The target is a volume per atom of 14.705 Å³ for TiPtGe (half-Heusler), to within 0.100 Å³. The setting varied is share of Pt replaced by Ni, and each run uses HSE06 in the unnamed code. The data cover the settings 0, 25, 50, 75 and 100 % and no others.

The first run, at 50 %, gives 16.062 Å³. This is too high. A single run does not show which way to go, so a second run is made at 100 %. It gives 14.666 Å³. That result meets the target of 14.705 Å³ within the tolerance, so no further runs are needed. An exact value of 14.705 Å³ corresponds, by interpolation, to about 98.6 %.